Which of 10 crystals of three elements has a mean nearest-neighbour distance of 2.7175 Å, within 0.0200 Å? To find out, the mean nearest-neighbour distance is calculated for one candidate at a time with rev-vdW-DF2 in CP2K.

The mean atomic mass is already known for every candidate, and the table below lists it.

```
candidate  structure  mean atomic mass (u)
Bi2TeSe2        R-3m                   141
HfSnS4         P-3m1                    71
FeAsS         P2_1/c                    54
TaWSe4         P-6m2                   113
AlIn2Sb3       I-4m2                   104
Sc4Te3Se3       P2/m                    80
NaAsF6         Fm-3m                    26
Sc2Te2Se        R-3m                    85
CdSnS2         P-4m2                    74
LiNbS2      P6_3/mmc                    41
```

In earlier results for crystals of three elements, a higher mean atomic mass has mostly been accompanied by a larger mean nearest-neighbour distance. We use this trend to decide which of the candidates to examine.

The first candidate is FeAsS, and its mean nearest-neighbour distance comes out as 2.2517 Å.

Because the last value is too low, the next candidate should have a higher mean atomic mass. AlIn2Sb3, at 104 u, is chosen and yields 2.7927 Å.

A straight line through the last two results puts the target at a mean atomic mass of about 97 u. Of the candidates left, Sc2Te2Se comes nearest, at 85 u, and it gives 2.8338 Å.

The calculation for Sc2Te2Se goes against the rule of thumb, since the result moved away from the target. Other factors besides the mean atomic mass matter, but we continue the search. Because the last value is too high, the next candidate should have a lower mean atomic mass. CdSnS2, at 74 u, is chosen and yields 2.6458 Å.

A linear estimate from the last two results places the target at a mean atomic mass of roughly 78 u. Among those left, Sc4Te3Se3, with 80 u, is nearest, and its result is 2.7244 Å.

Because this result meets the target of 2.7175 Å within the tolerance, this crystal is the one the search was after.